Tuning GeSnTeSe (R3m) to a chosen mean nearest-neighbour distance by varying the thickness of a film with (11-20) faces

This search asks which thickness of a film with (11-20) faces gives GeSnTeSe (R3m) a mean nearest-neighbour distance of 2.750 Å, within 0.005 Å. The calculations are done with MACE-MPA-0 in MACE. Runs can be done at 6.4, 10.6, 14.9 and 19.1 Å, but not at any setting in between or beyond.

We start at 19.1 Å and get 2.769 Å. The value from the first run, taken at one end of the settings, is too high. Settings on one side are all that is left to try. Next comes 10.6 Å, giving 2.722 Å. With the target somewhere between the results at 10.6 Å and 19.1 Å, the next choice is 14.9 Å. That gives 2.753 Å. This lies within the tolerance, and we stop here after three runs.